At which strain along [001] under uniaxial stress does the volume per atom of SnS2 (I-42d) come to 28.93 Å³, within 0.01 Å³? We answer this with r2SCAN calculations in VASP 6.6.1. Only the following settings can be computed: -2.4, -1.6, -0.8 and 0 %.

We start at 0 %. The result is 28.78 Å³. An extreme setting was tried first. The value there is too low. Only one direction is left open. Setting -1.6 % is run next. It yields 28.94 Å³. This is close enough. The search is complete after two runs. Between the runs, the value would be exactly 28.93 Å³ near -1.500 %.